Runs with PBEsol in VASP 6.6.1 determine at which biaxial strain in the (001) plane the density of states near the Fermi level of TiNb3O8 (Immm) comes to 0.44 states/eV per atom, within 0.01 states/eV per atom. Runs can be made at -3, -2, -1 and 0 % and at no other settings.

A first run at 0 % gives 0.53 states/eV per atom.

With the value of the first run too high at the extreme setting, the search can proceed in one direction only. It continues with −1 %, giving 0.50 states/eV per atom.

A linear estimate from the last two runs gives about −3.0 %. The closest setting available is −3 %, which yields 0.41 states/eV per atom.

A straight line through the last two runs reaches the target at about −2.3 %. The nearest available setting, −2 %, gives 0.45 states/eV per atom.

This is within tolerance of the target, 0.44 states/eV per atom, and the search ends after four runs.